Matching a required density of states near the Fermi level within a set of crystals that contain tin

Target: a density of states near the Fermi level of 0.654 states/eV per atom, within 0.020 states/eV per atom, among 11 crystals that contain tin. Each candidate is calculated with PBEsol in GPAW 26.7.0, one after the other.

The following table lists the volume per atom for each candidate, taken from earlier calculations.

\begin{tabular}{lrr}
\hline
candidate & structure & volume per atom (Å³) \\
\hline
SiSn3 & P-6m2 & 30.568 \\
NiAgSn8 & C222 & 23.489 \\
SrTaSi2Sn2 & Amm2 & 22.456 \\
Co3NiSiSn & P3m1 & 11.870 \\
TaSiSnC & Pmm2 & 16.545 \\
PtSnO2 & R-3m & 14.416 \\
TiNi2Sn & Heusler & 13.744 \\
CoNiSn2 & P-3m1 & 16.573 \\
GeSnPbC & Pmm2 & 23.048 \\
Ge5Sn3 & P3m1 & 27.117 \\
Cu5PdSn2 & Pm & 14.197 \\
\hline
\end{tabular}

Among crystals that contain tin, a larger volume per atom mostly goes with a lower density of states near the Fermi level, according to earlier results. This guides the choice of candidates.

First calculated is Cu5PdSn2. Its density of states near the Fermi level comes out as 0.304 states/eV per atom. The result is too low, so the next candidate has a smaller volume per atom: Co3NiSiSn, with 11.870 Å³. It gives 1.035 states/eV per atom. The linear estimate from the last two results is a volume per atom of about 13.083 Å³. The closest remaining candidate is TiNi2Sn, with 13.744 Å³. It gives 0.650 states/eV per atom. The value meets the target 0.654 states/eV per atom within the tolerance, so this crystal is the result of the search.